## Data for Li3Ag3Sn2 (Pmm2): mean nearest-neighbour distance against biaxial strain in the (001) plane

Sought: the biaxial strain in the (001) plane that gives Li3Ag3Sn2 (Pmm2) a mean nearest-neighbour distance of 2.8774 Å, within 0.0030 Å. All runs were made with PBE in the unnamed code. No settings other than -4.5, -3, -1.5 and 0 % were considered in the calculations.

The first run, at -4.5 %, gives 2.8079 Å. The next run used -3 %, which gave 2.8457 Å. This setting was chosen on the side indicated by physics, since stretching a crystal usually moves its atoms apart and the preceding value was too low.

The target is estimated at about -1.7 % by a straight line through the two latest runs. The nearest setting that can be used is -1.5 %, and it gives 2.8756 Å. The deviation from the target is within the tolerance. The search was therefore closed.

A complete record of the runs, arranged in the order in which they were made, is given in the table below.

```
strain (%)  mean nearest-neighbour distance (Å)
-4.5                                     2.8079
-3                                       2.8457
-1.5                                     2.8756
```